To identify which of 8 crystals of space group C2/m reaches a minimum direct gap of 1.37 eV within 0.04 eV, the minimum direct gap is calculated candidate by candidate with revPBE as implemented in FLEUR. Prior to these calculations, the structures were relaxed with PBEsol. Each candidate's mean atomic mass, already known, is given in the table below.

```json
[
  {"candidate": "Si3GeO8", "mean atomic mass (u)": 24},
  {"candidate": "Sc5Al2N7", "mean atomic mass (u)": 27},
  {"candidate": "Y6ScAlN8", "mean atomic mass (u)": 45},
  {"candidate": "MgZnO2", "mean atomic mass (u)": 30},
  {"candidate": "Sc3Al2N5", "mean atomic mass (u)": 26},
  {"candidate": "Sc3InN4", "mean atomic mass (u)": 38},
  {"candidate": "Sc3In2N5", "mean atomic mass (u)": 43},
  {"candidate": "Sc3GaN4", "mean atomic mass (u)": 33}
]
```

In earlier results for crystals of space group C2/m, crystals with a higher mean atomic mass were mostly found to have a smaller minimum direct gap, and this was taken into account in choosing the next candidate.

1. The first candidate is Sc3Al2N5, for which a minimum direct gap of 1.55 eV is obtained.
2. The value is too high, and Sc5Al2N7, having a higher mean atomic mass of 27 u, is therefore examined. It gives 1.34 eV.

This crystal is therefore the one that was sought, and the search was concluded after two runs.